The question here is at which biaxial strain in the (100) plane the density of ScTaO4 (P2/c) comes to 6.635 g/cm³, to within 0.009 g/cm³. Calculations with PET-OMat-S in UPET are used to find it. For this question, results are available only for -0.8, 0, +0.8 and +1.6 %.

A first run at −0.8 % gives a value of 6.762 g/cm³. We know that stretching a crystal usually lowers its density. With the current value too high, this points to +0.8 % as the next setting, and the run there gives 6.660 g/cm³. The last step went the right way but not far enough, so we go further, to +1.6 %. This gives 6.613 g/cm³. No available setting meets the target of 6.635 g/cm³. It lies between the results for the neighbouring settings +0.8 % and +1.6 %, yet both miss it by more than the tolerance. The best we can offer is +1.6 %, which gives 6.613 g/cm³, and a linear interpolation puts the target at roughly +1.23 %.